The search ran over 15 crystals of three elements, looking for a longitudinal speed of sound of 5.3 km/s within 0.2 km/s. Candidates were calculated one after another with PET-OMat-S in UPET. Earlier calculations had already given us the mean nearest-neighbour distance of all the candidates. They are listed here.

| candidate | mean nearest-neighbour distance (Å) |
|---|---|
| MgVP2 (P6_3/mmc) | 2.4791 |
| TaSi4C5 (R3m) | 1.9217 |
| InB3N4 (P-43m) | 1.7175 |
| YCoO3 (Pnma) | 2.0021 |
| LuGa2Pt (P4/mmm) | 2.8893 |
| SrSbH (R3m) | 2.1539 |
| Ni3SeO6 (R3) | 1.9019 |
| FeCo2Ni (P4mm) | 2.4672 |
| LiScC2 (P4/nmm) | 1.7662 |
| GaAlN2 (R3m) | 1.9176 |
| ScVB2 (P2_1/m) | 2.0709 |
| Al5Sb2P3 (R3m) | 2.4434 |
| FeAsO4 (Cmcm) | 1.7576 |
| Zn2HgS3 (I-4m2) | 2.4032 |
| Ti2Ni3S2 (R-3m) | 2.3055 |

Earlier work on crystals of three elements had shown that a larger mean nearest-neighbour distance mostly meant a lower longitudinal speed of sound, so we chose accordingly.

The search began with ScVB2, at 8.9 km/s. It was too high, so we went for a crystal with a larger mean nearest-neighbour distance. That was MgVP2, at 2.4791 Å, and it came out at 6.5 km/s. To bring the value down, the next pick had a larger mean nearest-neighbour distance. It was LuGa2Pt, whose mean nearest-neighbour distance was 2.8893 Å, and the result was 3.6 km/s. We stopped the search without a match. Going by the rule that guided it and what we had already computed, the mean nearest-neighbour distance had to land between 2.4791 Å and 2.8893 Å to reach 5.3 km/s. No candidate we hadn't tried yet sat in that window. Of everything we ran, MgVP2 came closest, with 6.5 km/s.